The task is to find which of 11 point defects in crystals that contain nitrogen comes to a defect formation energy of 1.856 eV, allowing 0.400 eV. The candidates are calculated with PBEsol in the unnamed code, one at a time. From previous calculations, the outward shift of the neighbours is known for all of the candidates. These values are collected in the table.

```
candidate	crystal structure	defect	mean outward shift of neighbours (Å)
ZrHfN2	P-6m2	Hf vacancy, cell of 47 atoms	0.1
Ga2In2AsN3	R3m	N vacancy (next to 1 Ga and 3 In), cell of 31 atoms	-0.1
Hf2Ti2C3N	R-3m	Hf vacancy, cell of 31 atoms	0.1
NbMoN2	P-6m2	N vacancy, cell of 35 atoms	0.0
Sc2AlGaN4	I-4	Al vacancy, cell of 31 atoms	0.5
Zr3SiGe2N8	Imm2	N vacancy (next to 1 Ge and 3 Zr), cell of 27 atoms	0.0
Si3Ge3N8	Cc	Si vacancy (site 1 of 3), cell of 27 atoms	0.2
HfN	NiAs type	Hf vacancy, cell of 35 atoms	0.1
Ta2CN	Cmc2_1	Ta vacancy, cell of 31 atoms	0.1
ZrSi3Ge2N8	Cc	Si-on-Ge antisite (site 2 of 2), cell of 28 atoms	-0.1
Hf3TiN4	C2/m	Hf vacancy (site 3 of 4), cell of 47 atoms	0.0
```

Earlier results for point defects in crystals that contain nitrogen show that those with a larger outward shift of the neighbours mostly also have a higher defect formation energy. This was used to guide the choice of candidates.

The Ta vacancy in Ta2CN is calculated first, with a result of 4.468 eV. This is too high, so the next candidate has a smaller outward shift of the neighbours: the N vacancy in NbMoN2, with 0.0 Å. It gives 2.095 eV. Since this lies within the tolerance, this crystal is the one being searched for.